## Screening crystals of space group R-3m for a target maximum zone-centre phonon frequency without LO shift

The task is to identify, among 10 crystals of space group R-3m, one with a maximum zone-centre phonon frequency without LO shift of 226.37 cm⁻¹ within 20.00 cm⁻¹. Calculations with WC in SIESTA are carried out for one candidate at a time. Earlier calculations give the following values of the volume per atom for the candidates.

| candidate | volume per atom (Å³) |
|---|---|
| MgGa2P2 | 19.50 |
| CaCN2 | 14.38 |
| LiAlO2 | 8.19 |
| MgGa2As2 | 21.62 |
| AgBiS2 | 21.45 |
| InAgO2 | 14.92 |
| Li2HCl | 12.97 |
| BaPbBr6 | 33.60 |
| CoCu | 10.96 |
| MgGa2Sb2 | 26.39 |

Within crystals of space group R-3m, earlier results suggest that the maximum zone-centre phonon frequency without LO shift is mostly lower where the volume per atom is larger. The candidates are chosen with this in mind.

The first candidate is MgGa2As2, whose maximum zone-centre phonon frequency without LO shift comes out as 273.56 cm⁻¹. Because the result is too high, a candidate with a larger volume per atom followed, namely MgGa2Sb2 with 26.39 Å³. The calculated value is 251.38 cm⁻¹. From a linear estimate through the last two points, a volume per atom of about 31.77 Å³ is expected to meet the target. BaPbBr6, with 33.60 Å³, lies closest, and it gave 168.37 cm⁻¹. The search has concluded without a match. On the basis of the results so far and the rule that guided the search, the wanted crystal should have a volume per atom between 26.39 Å³ and 33.60 Å³, but none of the untried candidates falls in that interval. The closest result was that of MgGa2Sb2, at 251.38 cm⁻¹.